# Screening crystals of space group R3m for a required effective hole mass

This search covers 15 crystals of space group R3m. The goal is an effective hole mass of 0.29 mₑ within 0.02 mₑ, and candidates are calculated one after another using PBEsol in the unnamed plane-wave code. The table below lists the band gap of each candidate, taken from earlier calculations.

```
candidate   band gap (eV)
Al3Ga2As5             1.0
Al2In3P5              1.1
Al2InB2N5             1.0
Zn4PbS5               0.6
MgZn4O5               0.9
AlGaSbAs              0.4
Ga7As5P2              0.7
Zn4TeSe3              0.5
Tl3SbSe3              0.8
Al3GaSb3P             0.4
YSc2In2N5             1.2
Cd2SeS                0.6
ZnSe                  1.3
Al4CdAs4Te            0.7
BaMgTi2O6             2.5
```

In earlier results for crystals of space group R3m, candidates with a larger band gap mostly showed a larger effective hole mass. That trend guides the selection here.

The first candidate is BaMgTi2O6, and its effective hole mass comes out at 1.34 mₑ.

To bring the value down toward the target, we try a smaller band gap. Tl3SbSe3, at 0.8 eV, gives 0.30 mₑ.

This is close enough to the target, and the search among the candidates ends here after two runs.